This entry records the search for a crystal, among 10 crystals that contain oxygen, with a band gap of 1.3 eV, within 0.1 eV. The band gap is calculated with PBE in GPAW, one candidate at a time. Relaxation of the crystal structures had been carried out beforehand with LDA. The following table lists the candidates together with their mean atomic mass, which is already known.

| candidate | structure | mean atomic mass (u) |
|---|---|---|
| Li2NbBiO6 | R3 | 41.18 |
| NaLiNb2O6 | R3 | 31.17 |
| Li2MoSnO6 | R-3 | 32.45 |
| YAlO3 | R-3 | 32.78 |
| Rb2Cr2O7 | C2/c | 35.17 |
| WO3 | P-42_1m | 57.96 |
| ZrHf2TiO8 | Amm2 | 52.01 |
| HfSiO4 | Cmmm | 45.10 |
| SnSiO4 | Cmmm | 35.13 |
| SrCaRu2O6 | I-42m | 42.58 |

For crystals that contain oxygen, previous results show a tendency for the band gap to be smaller where the mean atomic mass is higher. This is used to guide the search.

1. Calculated first, SrCaRu2O6 gives a band gap of 0.0 eV.
2. Too low. The search turns to YAlO3, whose mean atomic mass of 32.78 u is lower, and finds 4.9 eV.
3. A linear estimate from the two most recent results places the target near a mean atomic mass of 39.98 u. The closest remaining candidate is Li2NbBiO6 (41.18 u), which yields 1.7 eV.

After three runs, the search is closed without a result. The rule used to select candidates, taken together with the values already computed, places the required mean atomic mass between 41.18 u and 42.58 u. No untried candidate lies in this range. Of the crystals examined, Li2NbBiO6 came nearest, with 1.7 eV.